The aim was to find which of 9 films that contain hafnium had a density of states near the Fermi level of 0.48 states/eV per atom, within 0.03 states/eV per atom. The density of states near the Fermi level was calculated for one candidate at a time with PBEsol in the unnamed plane-wave code.

Values of the mean nearest-neighbour distance from earlier calculations are given below for all candidates.

| candidate | crystal structure | film | mean nearest-neighbour distance (Å) |
|---|---|---|---|
| ZrHfTa2NbC5(010) | Imm2 | 9.0 Å | 2.17 |
| HfRh3(111) | Cu3Au type | 9.0 Å | 2.68 |
| ZrHfN2(110) | P4/mmm | 4.5 Å | 2.20 |
| Hf2TiNbC4(010) | C2/m | 7.9 Å | 2.15 |
| HfCr2(10-10) | P6_3/mmc | 4.3 Å | 2.40 |
| ZrHf5(11-20) | P-6m2 | 4.7 Å | 2.95 |
| Hf2Ge2SbAs(100) | – | 8 Å, As at the surface | 2.72 |
| Hf2CO(10-10) | R-3m | 4.7 Å | 2.12 |
| ZrHfTi2Si4(100) | – | 10 Å, Hf at the surface | 2.55 |

The choice was guided by earlier results for films that contain hafnium, in which a larger mean nearest-neighbour distance mostly went with a higher density of states near the Fermi level.

The first candidate was HfRh3(111), with a density of states near the Fermi level of 1.02 states/eV per atom.

Being too high, the result pointed to a smaller mean nearest-neighbour distance. ZrHfTa2NbC5(010) (2.17 Å) was calculated next and gave 0.25 states/eV per atom.

A straight line through the last two results put the target at a mean nearest-neighbour distance of about 2.32 Å. Of the candidates left, HfCr2(10-10) came nearest, at 2.40 Å, and gave 1.40 states/eV per atom.

A linear estimate from the last two results pointed to a mean nearest-neighbour distance of about 2.22 Å. The nearest remaining candidate was ZrHfN2(110) (2.20 Å), which gave 0.49 states/eV per atom.

The crystal sought had been found, after four runs.